The task is to find the shear strain between [010] and [100] at which SrIn2S4 (Cccm) has a band gap of 2.12 eV, within 0.01 eV. Calculations with PBE, run in VASP 6.6.1, provide the answer. The available runs cover 0, +1.5, +3 and +4.5 % and nothing in between.

Starting from 0 %, the calculation gives 2.17 eV. The search began at one boundary of the settings, where the value proved too high. Moving to the only side left, it tries +1.5 % and finds 2.15 eV. The result is closer, but not yet at the target, so we continue to +4.5 % and get 2.08 eV. The last two results, joined by a straight line, suggest about +2.8 %. At +3 %, the nearest setting on offer, the value is 2.12 eV. This result falls inside the tolerance, and the search stops here.